The question is at which share of In replaced by Al the lattice parameter a of In6TeSe3S2 (single layer) reaches 6.44 Å, within 0.02 Å. I answered it with PBEsol calculations in the unnamed plane-wave code. Settings other than 0, 16.7, 66.7, 83.3 and 100 % cannot be run.

Run one, at 66.7 %: 6.59 Å. Too high. One point does not tell which way to move, so the next run is at 83.3 % and gives 6.51 Å. The last two runs give a linear estimate of about 98 %. The next run is at 100 %, the nearest setting, and gives 6.43 Å. The result is within the tolerance. The search is finished after three runs.